A target entropy at 298 K sought within crystals that contain zirconium

From a set of 8 crystals that contain zirconium, a crystal with an entropy at 298 K of 17.82 J/(K·mol of atoms) (tolerance 0.80 J/(K·mol of atoms)) is sought. The calculations are carried out with PET-OMAD-S in UPET, for one candidate at a time.

For each candidate, the volume per atom is available from earlier work and appears in the table below.

| candidate | structure | volume per atom (Å³) |
|---|---|---|
| Zr2TiC3 | I4/mmm | 11.9 |
| Zr3Hg | Pm-3n | 21.0 |
| ZrHf3N4 | Pm-3m | 11.5 |
| ZrPdSi | half-Heusler | 18.3 |
| ZrNi2Sn | Heusler | 15.1 |
| ZrPtSi | half-Heusler | 18.7 |
| ZrTiN2 | P4/mmm | 10.7 |
| Sc3ZrRu4 | Im-3m | 16.0 |

Previous results for crystals that contain zirconium suggest that the entropy at 298 K is mostly higher when the volume per atom is larger, and the candidates are chosen accordingly.

Calculated first, ZrPdSi gives an entropy at 298 K of 28.83 J/(K·mol of atoms). That is too high, so the next candidate has a smaller volume per atom: ZrNi2Sn, at 15.1 Å³. It gives 38.99 J/(K·mol of atoms). Contrary to expectation, ZrNi2Sn gives a value further from the target. The volume per atom is evidently not the only factor, and the search proceeds. With the value too high, ZrTiN2 is chosen next for its smaller volume per atom of 10.7 Å³. The calculation returns 17.82 J/(K·mol of atoms). This crystal therefore meets the target of 17.82 J/(K·mol of atoms) within the tolerance and is the one sought.